### Search over pressure for a target band gap in Mg2TiSiO6 (R3)

This search looks for the pressure that brings the band gap of Mg2TiSiO6 (R3) to 3.53 eV within 0.01 eV. All runs use PBE in ABINIT 10.8.3. Only the settings 0, 3, 6 and 9 GPa were available for the runs.

Starting at 0 GPa, the calculation gives 3.43 eV.

With the first setting already at the limit of the range and its result too low, every remaining candidate lies on one side. Next in line is 6 GPa, with a result of 3.53 eV. That result lies close enough to 3.53 eV, so no further run is needed.